# Selecting a crystal by maximum zone-centre phonon frequency without LO shift from among crystals of three elements

The aim is to find, among 8 crystals of three elements, one with a maximum zone-centre phonon frequency without LO shift of 624.16 cm⁻¹ within 20.00 cm⁻¹. Candidates are calculated one by one using PBEsol in VASP 6.6.1.

Each candidate's mean nearest-neighbour distance has already been calculated. The values are summarised in the table below.

| candidate | mean nearest-neighbour distance (Å) |
|---|---|
| In2SeS (Pmn2_1) | 2.581 |
| TiC2O6 (C2) | 1.421 |
| NbGaO4 (P2/c) | 1.920 |
| Ti2AlRu (P4/mmm) | 2.682 |
| Mg3GaC (Pm-3m) | 2.368 |
| LaCo2B2 (I4/mmm) | 2.183 |
| BaAu2S2 (I4/mmm) | 2.788 |
| Mg2SeS (P-4m2) | 2.486 |

Among crystals of three elements, a larger mean nearest-neighbour distance has mostly gone with a lower maximum zone-centre phonon frequency without LO shift in earlier results. The search uses this to decide which candidate to try. For the first candidate, Mg2SeS, the result is 325.66 cm⁻¹. Since the value is too low, LaCo2B2 is tried next because of its smaller mean nearest-neighbour distance of 2.183 Å. Its result is 617.58 cm⁻¹. This is the crystal the search was looking for, so it ends here.